## Search among tin-doped crystals for a target substitution energy

Goal: among 10 tin-doped crystals, a crystal with a substitution energy of -0.706 eV (within 0.100 eV). Each candidate was run singly with PBEsol in VASP. Earlier calculations had given the distance to the site's neighbours for every candidate. These values are listed below.

| candidate | crystal structure | defect | mean distance to neighbours (Å) |
|---|---|---|---|
| Al2AsP | P-4m2 | Sn-doped, cell of 32 atoms | 2.60 |
| NbC | rock salt | Sn-doped, cell of 32 atoms | 2.26 |
| Sc2Ga3InN6 | Pm | Sn-doped, cell of 24 atoms | 2.22 |
| Li6Tl5Cd | P3m1 | Sn-doped, cell of 36 atoms | 3.13 |
| Sc3In | Cu3Au type | Sn-doped, cell of 32 atoms | 3.14 |
| Al2Cu | Immm | Sn-doped, cell of 27 atoms | 2.82 |
| Ga2AgSbS5 | – | Sn-doped, sheet, cell of 36 atoms | 2.78 |
| Ti2CuS4 | spinel | Sn-doped, cell of 28 atoms | 2.59 |
| LiBeAs | P4/nmm | Sn-doped, cell of 24 atoms | 2.50 |
| AlGaIn2O6 | P-6m2 | Sn-doped, cell of 30 atoms | 2.12 |

Previous results for tin-doped crystals had shown that the substitution energy was mostly lower where the distance to the site's neighbours was larger. This was used to pick candidates.

A first calculation on Sn-doped Ti2CuS4 gave a substitution energy of 2.811 eV.

Above target, so the search went to Sn-doped Sc3In, whose distance to the site's neighbours of 3.14 Å is larger. Result: -0.664 eV.

The value fell within the tolerance, so the search ended with this crystal.